The aim was to find the biaxial strain in the (0001) plane that brings the band gap of SiC (P3m1) to 0.37 eV, within 0.02 eV. The calculations used PBEsol in Quantum ESPRESSO 7.5. Calculations are available only at -1.5, -0.75, 0, +0.75 and +1.5 %.

We started at 0 % and obtained 0.43 eV. Since one run alone gives no direction and the value was too high, a second run followed at +0.75 %. It yielded 0.53 eV. From the last two runs, a linear estimate puts the target at about -0.45 %. The run at the nearest setting, -0.75 %, yielded 0.33 eV. No available setting meets the tolerance. The results for -0.75 % and 0 %, two adjacent settings, lie on either side of 0.37 eV. The better of these is -0.75 %, giving 0.33 eV. Interpolating linearly between them, the target would be reached at about -0.45 %.